For SnO2 (rutile), the biaxial strain in the (001) plane is sought that gives a density of 6.89 g/cm³ to within 0.01 g/cm³. Each setting is evaluated with rigid-ion Morse in LAMMPS 22 Jul 2025. Because the runs were restricted to -1.6, -0.8, 0, +0.8 and +1.6 %, intermediate settings are not considered here.

For the first run, at -1.6 %, the value obtained is 7.12 g/cm³. As the result is too high and stretching a crystal usually lowers its density, the search moves to 0 %. That run gives 6.97 g/cm³.

A straight line through the last two runs reaches the target at about +0.85 %. The nearest available setting is +0.8 %, which gives 6.89 g/cm³. That value is acceptable, and the search is complete.

In order of execution, the runs are summarized in the table below.

| strain (%) | density (g/cm³) |
|---|---|
| -1.6 | 7.12 |
| 0 | 6.97 |
| 0.8 | 6.89 |